The search is among 13 films with (001) faces. The target is an ionisation energy of 8.458 eV, within 0.100 eV. Calculations are made singly, with HSE06@PBE in GPAW. The crystal structures were relaxed beforehand with PBE. This is a different method.

Earlier work provides band gap for each candidate, as listed in the following table.

| candidate | crystal structure | film | band gap (eV) |
|---|---|---|---|
| GeO2(001) | P4_32_12 | 5.5 Å | 3.7 |
| BiSeCl(001) | Pnma | 11.7 Å | 2.3 |
| Ag2CO3(001) | P2_1/m | 5.0 Å | 2.9 |
| ZrHfO4(001) | P2_1/c | 8.1 Å | 5.1 |
| BaI2(001) | Pnma | 21.7 Å | 4.4 |
| Ge(001) | P4_32_12 | 7.1 Å, H-capped | 2.0 |
| GeSnO4(001) | P2_1/c | 7.7 Å | 2.8 |
| SiO2(001) | P4_32_12 | 5.3 Å | 5.2 |
| Al2O3(001) | C2/m | 5.5 Å | 4.7 |
| MgO(001) | rock salt | 8.5 Å | 5.0 |
| PbCO3(001) | Pnma | 4.3 Å | 4.8 |
| Hf2S3O(001) | P2_1 | 6.6 Å | 2.7 |
| ZnO(001) | rock salt | 6.5 Å | 2.3 |

For films with (001) faces, earlier results indicate that band gap and ionisation energy mostly rise together. The candidates are chosen with this in mind. For SiO2(001), taken first, an ionisation energy of 9.354 eV is found. The value is too high. The next candidate, BaI2(001), has a smaller band gap (4.4 eV). For it, 6.434 eV is obtained. By a linear estimate, a band gap of about 5.0 eV is needed. The closest remaining candidate is MgO(001) (5.0 eV). The result is 6.530 eV. The value is too low. The next candidate, ZrHfO4(001), has a larger band gap (5.1 eV). For it, 7.541 eV is obtained. The search ends without a match. From the results so far and the search rule, the wanted crystal should have a band gap between 5.1 eV and 5.2 eV. No untried candidate falls in this range. The closest result was obtained for SiO2(001), at 9.354 eV.